Using PBEsol in VASP, we calculate the formation energy of 15 crystals of space group P3m1 that contain nitrogen one by one until we find a formation energy of -1.04 eV/atom within 0.04 eV/atom. From earlier calculations we have the following values of volume per atom for the candidates.

\begin{tabular}{lr}
\hline
candidate & volume per atom (Å³) \\
\hline
TiCrN2 & 8.87 \\
GaBN2 & 8.55 \\
ScAlGa2N4 & 11.84 \\
Al2GaSbAs2N2 & 18.57 \\
Y2GaBN4 & 13.47 \\
Al5Ga3N8 & 10.80 \\
Ga4InBN6 & 11.11 \\
TiVMo2N4 & 9.42 \\
Al3Ga4BAs4N4 & 15.55 \\
TaMo3CN3 & 12.15 \\
CrMo7N8 & 9.63 \\
Ta2VCN2 & 10.17 \\
Al4In2As5N & 22.32 \\
Al5InP2N4 & 13.83 \\
HfTiVN3 & 9.73 \\
\hline
\end{tabular}

Previous results for crystals of space group P3m1 that contain nitrogen indicate that the formation energy is mostly higher when the volume per atom is larger. That helps us choose among the candidates. The first calculation, for Ga4InBN6, gives -0.38 eV/atom. That is too high, so the next candidate has a smaller volume per atom: TiCrN2, with 8.87 Å³. It gives -1.25 eV/atom. From the last two results, a linear estimate gives a volume per atom of about 9.41 Å³. Among the crystals not yet calculated, TiVMo2N4 is closest with 9.42 Å³. Its result is -1.06 eV/atom. This crystal matches the target of -1.04 eV/atom, and the search ends after three runs.